# Biaxial strain in the (001) plane and the volume per atom of Fe2Ni5Pt (Pmmm)

Calculations with PBE in VASP show at which biaxial strain in the (001) plane the volume per atom of Fe2Ni5Pt (Pmmm) comes to 11.63 Å³, within 0.02 Å³. The calculations can be done at -3, -2, -1 and 0 % only.

The search begins at 0 %, with a result of 11.80 Å³.
A value that is too high calls for a change of setting. Since stretching a crystal usually gives it more volume, the change went toward -1 %. This gave 11.70 Å³.
A straight line through the last two runs reaches the target at about -1.7 %. The nearest available setting is -2 %. It gives 11.59 Å³.
Two neighbouring settings, -2 % and -1 %, bracket the target of 11.63 Å³. Their results both fall outside the tolerance. No other settings lie between them. The best is -2 %, with 11.59 Å³. Interpolating in a straight line gives about -1.6 %.